At which biaxial strain in the (001) plane does the strain normal to the plane of Ir (fcc) come to -1.27 %, within 0.30 %? We determine this with optB88-vdW in SIESTA 5.4.2. Only the settings -3, -1.5, +1.5 and +3 % are open to calculation.

Our first run uses -3 % and returns 2.67 %. The value so far is too high. Since a crystal that is stretched in a plane usually gets thinner across it, the next run moves to -1.5 %, which gives 1.31 %. A straight line through the two latest results crosses the target near +1.3 %. We therefore calculate at +1.5 %, the nearest setting, and get -1.33 %. The result meets the target within the tolerance, and the search stops after three runs.

The following table gathers all runs from this section in the order of their execution.

```json
[
  {"strain (%)": -3, "normal strain (%)": 2.67},
  {"strain (%)": -1.5, "normal strain (%)": 1.31},
  {"strain (%)": 1.5, "normal strain (%)": -1.33}
]
```